**Screening crystals that contain tellurium for a wanted band gap**

The task is to find, among 12 crystals that contain tellurium, a crystal with a band gap of 0.369 eV, to within 0.070 eV, calculating one candidate at a time with PBE in VASP 6.6.1. Here is the formation energy for each candidate, taken from earlier calculations:

| candidate | formation energy (eV/atom) |
|---|---|
| ZnPbTe2 (P6_3mc) | -0.306 |
| ZrSn3TeS7 (R3m) | -0.562 |
| Sn6TeSe3S2 (Cm) | -0.351 |
| Mg5MnTe4Se2 (Cm) | -0.864 |
| MgIn4CdTe8 (F-43m) | -0.341 |
| Zn6Hg4Te5Se4S (Pm) | -0.373 |
| SnPb2Te2Se (P-3m1) | -0.416 |
| NaLiGa2Te4 (I-4) | -0.596 |
| La2TeO2 (I4/mmm) | -3.035 |
| Ru2Sb2TeS (P2_1) | -0.319 |
| Bi5Sb3Te3Se3 (Cm) | -0.168 |
| Zn5Te4S (R3m) | -0.487 |

What guides the choice is a trend in earlier results for crystals that contain tellurium: where the formation energy is higher, the band gap is mostly smaller.

Beginning with Zn5Te4S, we get a band gap of 0.491 eV.

The result is too high, so a crystal with a higher formation energy comes next: Sn6TeSe3S2, with a formation energy of -0.351 eV/atom. It gives 0.000 eV.

The value is too low. The next choice is therefore SnPb2Te2Se, which has a lower formation energy of -0.416 eV/atom, and its result is 0.384 eV.

This is the one we wanted, and the search ends after three runs.